Which biaxial strain in the (10-10) plane gives ScInS2 (P6_3/mmc) the wanted in-plane stress

I looked for the biaxial strain in the (10-10) plane at which the in-plane stress of ScInS2 (P6_3/mmc) comes to 0.85 GPa, within 0.10 GPa, using PET-OMAD-S in UPET. Settings other than -1, -0.5, +0.5 and +1 % cannot be run.

The first setting is +0.5 %. The result is 0.55 GPa. The value so far is too low. Since more stretching needs more tensile stress, the next run was +1 %, which gave 1.09 GPa. There is no setting that meets 0.85 GPa within the tolerance. The results for the neighbouring settings +0.5 % and +1 % lie on either side of it, and neither is close enough. +1 % is the closer one, at 1.09 GPa. Joining the two results with a straight line gives about +0.78 % for the target.